# Ni2CuSn (Heusler): share of Ni replaced by Pd required for a given density of states near the Fermi level

This search determined the share of Ni replaced by Pd at which the density of states near the Fermi level of Ni2CuSn (Heusler) equalled 0.565 states/eV per atom within 0.008 states/eV per atom, using r2SCAN in VASP. The runs were restricted to the following settings: 0, 25, 50, 87.5 and 100 %.

The search began at 87.5 %, where the calculation gave 0.415 states/eV per atom.

The result fell short of the target, but one run alone did not indicate the direction. A second run at 100 % gave 0.393 states/eV per atom.

The straight line through the two most recent results crossed the target near 2 %. At 0 %, the nearest available setting, the result was 0.559 states/eV per atom.

This met the tolerance, and the search stopped after three runs.